The question is which of 10 crystals of three elements has a formation energy of -2.1977 eV/atom. A tolerance of 0.0700 eV/atom is allowed. Each candidate is calculated one at a time with PBEsol in VASP 6.6.1. We already know the mean atomic mass of every candidate. The table lists these values.

| candidate | structure | mean atomic mass (u) |
|---|---|---|
| MgGeO3 | Pnma | 29 |
| NbVC2 | Imma | 42 |
| Li2AgF3 | P-3m1 | 30 |
| AgHF2 | R-3m | 37 |
| Ti4NbN5 | R-3m | 35 |
| BaMgGa | P4/nmm | 77 |
| HfNiSi4 | R-3m | 58 |
| Fe2SiP | Pmc2_1 | 43 |
| Mg3SeS2 | Cmcm | 36 |
| Ge4PbS5 | I4/mmm | 66 |

Earlier results for crystals of three elements show a pattern. Those with a higher mean atomic mass mostly have a higher formation energy. This guides the choice.

First candidate: BaMgGa, with a formation energy of -0.3300 eV/atom.

The value is too high. We choose Mg3SeS2, whose mean atomic mass is lower, at 36 u. It returns -1.3850 eV/atom.

The result lies above the target. So we move to a lower mean atomic mass. MgGeO3, with 29 u, gives -2.1831 eV/atom.

This crystal fits. The search is complete after three runs.